To find a crystal among 12 crystals that contain tantalum whose density of states near the Fermi level equals 0.50 states/eV per atom within 0.02 states/eV per atom, we calculated the density of states near the Fermi level candidate by candidate using PBEsol in the unnamed plane-wave code.

For each candidate, the volume per atom obtained in earlier calculations is given in the table below.

```
candidate  structure  volume per atom (Å³)
TaMo       CsCl type                  16.3
TaRu3       P6_3/mmc                  14.3
Ta2CN         Cmc2_1                  10.9
TaPt          P4/mmm                  15.9
TaSi4C5         P3m1                  11.1
TaMoN2         P-6m2                  10.3
TaIr3       P6_3/mmc                  14.6
TaRh          P4/nmm                  15.8
TaNi3       P6_3/mmc                  11.9
TaNb2CN2        Amm2                  10.8
TaAu          P4/mmm                  17.0
Ta3Ru          Fm-3m                  16.3
```

The choice of candidates was guided by earlier results for crystals that contain tantalum, in which a larger volume per atom mostly goes together with a higher density of states near the Fermi level. For the first candidate, TaRu3, we obtain a density of states near the Fermi level of 1.26 states/eV per atom. As the value lies above the target, the search continued with TaMoN2, which has a smaller volume per atom of 10.3 Å³ and gives 0.45 states/eV per atom. A straight line through the last two results puts the target at a volume per atom of about 10.5 Å³. Of the candidates left, TaNb2CN2 comes nearest, with 10.8 Å³. It gives 0.44 states/eV per atom. Unexpectedly in light of the rule of thumb, TaNb2CN2 brings the value further from the target, implying that more than the volume per atom is involved. We then continued the search. As the value lies below the target, the search continued with TaSi4C5, which has a larger volume per atom of 11.1 Å³ and gives 0.28 states/eV per atom. Contrary to the rule of thumb, the result for TaSi4C5 moved away from the target, indicating that the volume per atom is not the sole factor, and the search continued with the remaining candidates. As the value lies below the target, the search continued with TaNi3, which has a larger volume per atom of 11.9 Å³ and gives 0.51 states/eV per atom. With agreement within the tolerance, this crystal is the one sought, found after five runs.